Goal: a longitudinal speed of sound of 4.5 km/s, within 0.1 km/s, among 9 crystals of space group P4/mmm that contain selenium. Candidates are calculated singly with PET-MAD-S 1.6 in UPET.

Known values of the mean atomic mass for the candidates are listed here.

| candidate | mean atomic mass (u) |
|---|---|
| Ge2TeSe | 88 |
| Sn3PbSeS3 | 92 |
| NaSc2AgTe2Se2 | 79 |
| LiAsSe2 | 60 |
| SnPbSe2 | 121 |
| ZnSnTeSe | 98 |
| CdSnTeSe | 109 |
| Li3TlTeSe2 | 73 |
| HgSnTeSe | 131 |

The choice of candidate rests on a trend from earlier results for crystals of space group P4/mmm that contain selenium. Those with a higher mean atomic mass mostly show a lower longitudinal speed of sound. The first candidate is HgSnTeSe, with a longitudinal speed of sound of 3.2 km/s. Below the target: the next choice is Li3TlTeSe2, with a lower mean atomic mass of 73 u, giving 3.5 km/s. Too low, so we move to a lower mean atomic mass. For LiAsSe2, with 60 u, the result is 4.5 km/s. That meets the tolerance. The search ends here after three runs.